Screening crystals that contain gallium for a specified effective electron mass

Using LDA in CP2K, we calculate the effective electron mass of 14 crystals that contain gallium one after the other until one reaches 0.25 mₑ within 0.02 mₑ.

For each candidate, the minimum direct gap is already known from previous calculations. The table collects these values.

| candidate | structure | minimum direct gap (eV) |
|---|---|---|
| Cs2Ga2Br3Cl3 | Fmm2 | 1.438 |
| AlGaAg2Te4 | I-4 | 0.667 |
| YGa5N6 | P3m1 | 1.723 |
| ScGa5N6 | P3m1 | 2.123 |
| MgAlGa3CdS8 | R3m | 1.474 |
| AlGa2InO6 | Cm | 2.276 |
| Al3GaS6 | Cm | 1.612 |
| Al4GaBN6 | Cm | 4.177 |
| Ga3In2P5 | R3m | 0.719 |
| AlGa3SbP3 | Pmm2 | 0.749 |
| YGaN2 | P3m1 | 1.206 |
| GaPO4 | Pnma | 3.951 |
| Al2GaIn2As5 | Imm2 | 0.547 |
| GaInCu2O4 | R-3m | 1.073 |

The choice of candidates draws on earlier results for crystals that contain gallium: within this group, a larger effective electron mass mostly accompanies a larger minimum direct gap. We begin with YGaN2, which gives 0.15 mₑ. We are below the target and move to ScGa5N6, whose minimum direct gap of 2.123 eV is larger. This gives 0.21 mₑ. The value lies below the target. We therefore choose AlGa2InO6, with a larger minimum direct gap of 2.276 eV, and obtain 0.24 mₑ. With this crystal the search reaches its goal. It takes three runs in all.